# Identifying a crystal of suitable Young's modulus among crystals of space group R3

Among 14 crystals of space group R3, the aim is to find one whose Young's modulus equals 133.8 GPa to within 6.0 GPa. Candidates are calculated one after another with SevenNet-0 in SevenNet.

Earlier calculations provide the volume per atom for all candidates. These values are collected below.

```
candidate   volume per atom (Å³)
Sc2FeRuO6                  11.35
ZnHgSn2O6                  12.95
Li2IrReO6                  10.24
Mg2SiGeSe6                 22.44
Ti2MnCdO6                  11.73
NiSnBi2O6                  13.63
Mg2SiSnO6                  10.37
Mg2GeSnO6                  10.90
Pd4Se5S3                   19.14
Mg2ZrGeO6                  11.01
La5YO9                     16.16
In6AsP5                    26.73
In3SbO6                    13.71
CsTlPb2F6                  22.55
```

Within crystals of space group R3, earlier results link a larger volume per atom to a smaller value of Young's modulus in most cases. The candidates are chosen accordingly.

Starting with Mg2SiGeSe6, the Young's modulus is found to be 37.9 GPa. This result is too low, so the next candidate has a smaller volume per atom: In3SbO6, with 13.71 Å³. It gives 111.7 GPa. A straight line through the previous two results reaches the target at a volume per atom of about 11.10 Å³. Calculating Mg2ZrGeO6, the closest remaining candidate at 11.01 Å³, gives 179.5 GPa. A straight line through the last two results places the target at a volume per atom of about 12.83 Å³. Of the remaining candidates, ZnHgSn2O6 comes closest with 12.95 Å³, and it gives 50.2 GPa. The last two results, joined by a straight line, point to a volume per atom of about 11.70 Å³. Ti2MnCdO6, with 11.73 Å³, is the closest remaining candidate and gives 124.7 GPa. From a linear estimate, the target corresponds to a volume per atom of about 11.58 Å³. The search continues with Sc2FeRuO6, whose volume per atom of 11.35 Å³ is nearest, and obtains 133.0 GPa. The crystal therefore meets the requirement, and no further candidate is examined.